At which strain along [11-20] under uniaxial stress does the onset of strong absorption of SnS2 (P6_3mc) come to 3.924 eV, within 0.010 eV? This is determined here by calculations with mTASK, carried out in VASP. The calculations start from structures that had previously been relaxed with HSE06+D3. Only the settings -2, -1, 0, +1 and +2 % were available for the runs.

At -2 %, the first calculation gives a value of 4.125 eV.

The opening run sat at one end of the available settings, and the value it produced was too high. The remaining candidates all lie on one side, so -1 % comes next. Its result is 4.066 eV.

A straight line through the last two runs reaches the target at about +1.4 %. The nearest available setting is +1 %, which gives 3.956 eV.

According to a straight line through the previous two runs, the target lies at about +1.6 %. At +2 %, the setting closest to this, the calculation gives 3.897 eV.

Both neighbouring settings, +1 % and +2 %, miss the tolerance, although the target of 3.924 eV lies between their results. The search therefore reports +2 % as the closest, with 3.897 eV. Interpolating linearly between the two results gives an estimate of about +1.5 %.